Calculations with MACE-MPA-0 in MACE 0.3.16 are used to identify which of 9 crystals that contain molybdenum reaches an elastic constant C33 of 559.0 GPa, within 10.0 GPa, by taking the candidates one at a time.

From earlier calculations, we know the mean nearest-neighbour distance of each candidate. The values are collected in the table below.

```
candidate             mean nearest-neighbour distance (Å)
Hf2Mo2CN3 (P3m1)                                    2.224
Al5CuWMo (P4/mmm)                                   2.632
CoNiMo2 (P3m1)                                      2.546
ZrTiMoN3 (P3m1)                                     2.176
HfW3Mo2N6 (P-3m1)                                   2.193
HfNbMo2N4 (P4/mmm)                                  2.149
Mo3Sb2 (R-3m)                                       2.729
Al3Ru4Mo (I4/mmm)                                   2.615
Zr3Mo2Si3 (P6_3/mcm)                                2.681
```

Earlier results for crystals that contain molybdenum show that those with a larger mean nearest-neighbour distance mostly have a lower elastic constant C33. This trend guides the choice of which candidate to try next. We start with Al5CuWMo, for which the calculation gives 346.3 GPa. That result is too low, so a crystal with a smaller mean nearest-neighbour distance comes next: Hf2Mo2CN3, whose mean nearest-neighbour distance is 2.224 Å. It gives 550.9 GPa. This is within the tolerance around the target of 559.0 GPa, so the crystal sought has been found.